Progress on adjusting share of P replaced by N to bring the lattice parameter a of InP (zinc blende) to a target value

Using PBE in the unnamed plane-wave code, we search for the share of P replaced by N that brings the lattice parameter a of InP (zinc blende) to 5.192 Å, accepting any result within 0.050 Å. Only the settings 0, 25, 50, 75 and 100 % are available for runs.

Our first calculation was done at 75 %. It gives 5.278 Å. This is too high. A single run says nothing about which way the value moves, so we tried 25 % as well and got 5.730 Å.

That moved away from the target, so we turned around and ran 100 %, which gives 5.049 Å. We stopped here with no setting inside the tolerance. The results for 75 % and 100 %, two neighbouring settings, lie on either side of 5.192 Å. The closest is 75 % with 5.278 Å, and a straight line between the two points reaches the target near 84 %.

The table below lists all runs described above, in the order in which they were made.

| share replaced (%) | a (Å) |
|---|---|
| 75 | 5.278 |
| 25 | 5.730 |
| 100 | 5.049 |